Searching crystals that contain nitrogen for a target band gap

Which of 13 crystals that contain nitrogen has a band gap of 3.43 eV, to within 0.10 eV? Calculations with PBEsol+D3(BJ) in GPAW, one candidate at a time, answer this. The geometries used here come from an earlier relaxation with r2SCAN.

For every candidate, the mean atomic mass is known in advance and is listed below.

```
candidate    structure  mean atomic mass (u)
AgNO3              R3m                 33.97
CuCSN              R3m                 30.41
Ga4In2Sb3N3         Cm                 76.32
AlN           P6_3/mmc                 20.49
Al2InP2N          Imm2                 40.79
AlIn2SbN2         P3m1                 67.73
BeSiN2          Pna2_1                 16.28
Ga5InN6           P3m1                 45.62
Ga2AsN          Pmn2_1                 57.09
Al2Ga4Sb3N3         Cm                 61.68
AlGa2In3N6          Cm                 49.58
AlIn3B2N6           Cm                 39.76
GaAlN2           I-42d                 31.18
```

The choice is guided by earlier results for crystals that contain nitrogen, in which candidates with a higher mean atomic mass mostly have a smaller band gap.

The first candidate is Al2InP2N, and its band gap comes out as 0.85 eV.

Since the value is too low, a crystal with a lower mean atomic mass comes next. That is BeSiN2, at 16.28 u, and it yields 4.99 eV.

The linear estimate from the last two results is a mean atomic mass of about 25.52 u. The closest remaining candidate is CuCSN, at 30.41 u, which gives 2.17 eV.

From a straight line through the last two results, the mean atomic mass we want is about 24.10 u. The nearest remaining candidate is AlN (20.49 u), giving 3.40 eV.

This is the crystal in question, found after four runs.